### Identifying a crystal with a prescribed shear modulus among crystals of space group P31m

Calculations with PBE in the unnamed plane-wave code are used to find, among 8 crystals of space group P31m, a crystal with a shear modulus of 124.9 GPa, within 4.0 GPa. The candidates are treated one at a time.

The volume per atom of each candidate is known from earlier calculations and is listed in the following table.

| candidate | volume per atom (Å³) |
|---|---|
| SiGe2Pb3C6 | 15.051 |
| Al5GaP6 | 20.887 |
| Al6Sb3AsP2 | 25.685 |
| Zn3Cd3TeSe3S2 | 26.269 |
| GaB5P6 | 13.023 |
| Ga6As3PN2 | 18.744 |
| Ga6PN5 | 13.025 |
| B6P5N | 10.677 |

As earlier results for crystals of space group P31m show, those with a larger volume per atom mostly have a lower shear modulus, and this relationship informs the order in which candidates are examined.

Starting with B6P5N, the calculated shear modulus is 175.3 GPa. This value is too high, so a crystal with a larger volume per atom is considered next: SiGe2Pb3C6, whose volume per atom is 15.051 Å³. It gives 88.1 GPa. Linear estimation from the two latest results indicates a volume per atom of about 13.205 Å³. Of those remaining, Ga6PN5 (13.025 Å³) is the nearest, and it gives 88.0 GPa. The value obtained for Ga6PN5 moved in the wrong direction, indicating that the volume per atom is not all that governs the result. To raise the result, a candidate with a smaller volume per atom is selected, namely GaB5P6 (13.023 Å³). It yields 127.1 GPa. As this value is within the tolerance of the target, the search is concluded, and this crystal is the one sought.